My question here is which of 10 crystals that contain oxygen reaches a volume per atom of 9.873 Å³, with a tolerance of 0.300 Å³. I answered it by calculating candidates one after another with SevenNet-l3i5 in SevenNet. I list here the mean atomic mass of the candidates, a quantity already available for all of them.

```
candidate           mean atomic mass (u)
Mg2ZnO3 (Immm)                        27
BaSr2Ru3O9 (Cmmm)                     51
Ca2NbAlO6 (Fm-3m)                     30
TiSnO4 (Cmmm)                         38
AgIO4 (I-42m)                         50
Mg3Zn4CdO8 (R-3m)                     36
HfTi3O8 (Immm)                        38
NaLaTa2O6 (P4/mmm)                    62
Mg2Zn4CdSnO8 (P1)                     42
Ba2YAg3O6 (P4/mmm)                    65
```

To choose among the candidates, I rely on a trend seen in earlier results for crystals that contain oxygen: where the mean atomic mass is higher, the volume per atom is mostly larger as well.

For Mg2Zn4CdSnO8, the first candidate, I obtain 13.623 Å³. Since the value exceeds the target, the next candidate should have a lower mean atomic mass. I chose Mg2ZnO3 (27 u) and obtained 9.840 Å³. This is the crystal I was looking for, so the search ends here, after two runs.